Task: among 8 films with (110) faces, find one with an electron affinity of 4.036 eV ± 0.100 eV. Candidates are calculated one by one with r2SCAN+D4 in VASP. The crystal structures had been relaxed beforehand with PBEsol.

The band gap of each candidate, taken from earlier calculations, is listed below.

| candidate | crystal structure | film | band gap (eV) |
|---|---|---|---|
| CdTe(110) | zinc blende | 13.9 Å | 1.7 |
| In2SbAs(110) | – | 9 Å, Sb at the surface | 0.9 |
| SrTe(110) | rock salt | 18.7 Å | 1.8 |
| RbI(110) | CsCl type | 18.5 Å | 4.0 |
| LiTeH(110) | Pmc2_1 | 3.7 Å | 3.7 |
| SiC(110) | zinc blende | 6.2 Å, H-capped | 2.9 |
| HgTe(110) | zinc blende | 13.8 Å | 0.5 |
| In2AsN(110) | – | 9 Å, N at the surface | 0.2 |

The selection was guided by earlier results for films with (110) faces, according to which those with a larger band gap mostly have a smaller electron affinity.

SrTe(110) is calculated first: 2.541 eV. The value falls short of the target. A smaller band gap is chosen, that of In2AsN(110) (0.2 eV), giving 4.771 eV. A straight line through the last two results puts the target at a band gap of about 0.7 eV. Of those left, HgTe(110) comes nearest (0.5 eV) and gives 4.474 eV. By the linear estimate, the band gap should be about 0.9 eV. Nearest among the remaining crystals: In2SbAs(110), 0.9 eV, giving 3.740 eV. Result after four runs: the interval from 0.5 eV to 0.9 eV is indicated for the band gap, but no candidate left untried lies inside it. The nearest value was 3.740 eV, found for In2SbAs(110). The search is recorded as ending without a match.